### Finding the biaxial strain in the plane normal to [001] that gives Sr (fcc) the wanted volume per atom

The goal is a volume per atom of 53.7 Å³, within 0.1 Å³, for Sr (fcc). The setting to adjust is the biaxial strain in the plane normal to [001], and each run uses PBE in the unnamed plane-wave code. The settings that can be run are -3, -2.5, -2, -1.5, -1, -0.5, 0, +0.5, +1, +1.5, +2 and +2.5 %, and nothing in between.

Starting at −2 %, the result is 54.0 Å³. So far the result is too high, and it is known that stretching a crystal usually gives it more volume. The search therefore continues with −2.5 % and obtains 53.7 Å³. That is close enough to 53.7 Å³ to lie within the tolerance, so the search stops after two runs.